Goal: a volume per atom of 34.197 Å³ for Cd4HgTe5 (Imm2), within 0.300 Å³, by choosing the share of Te replaced by Se. Method: PBEsol, run in VASP. Runs are available only at 0, 40, 60, 80 and 100 %.

The first run, at 100 %, gives 28.390 Å³. The search starts at the edge of the range of settings. That first value is already too low. So every remaining candidate lies on one side. Next comes 60 %. The result is 30.653 Å³. We moved in the right direction, but too little. The next setting, 40 %, goes further. The result is 31.825 Å³. Right direction, not yet far enough. The run at 0 % yields 34.292 Å³. This meets the target. At 0 %, the value is 34.292 Å³. The search took four runs. An interpolation between runs places exactly 34.197 Å³ at about 1.5 %.